For InAuO (Cmme), I determine with PBEsol calculations in VASP the biaxial strain in the (100) plane at which the mean nearest-neighbour distance comes to 2.101 Å within 0.001 Å. For this question I was limited to -3, -2, -1 and 0 %.

The initial run at 0 % gives a value of 2.119 Å. At this point my result was too high. It is known that stretching a crystal usually moves its atoms apart, so the next setting I chose was −1 %, and it yielded 2.112 Å. Drawing a straight line through the two most recent results, I place the target at about −2.6 %. The calculation at −3 %, the closest setting available, yields 2.101 Å. This matches the target of 2.101 Å within the tolerance, so I stopped the search after three runs.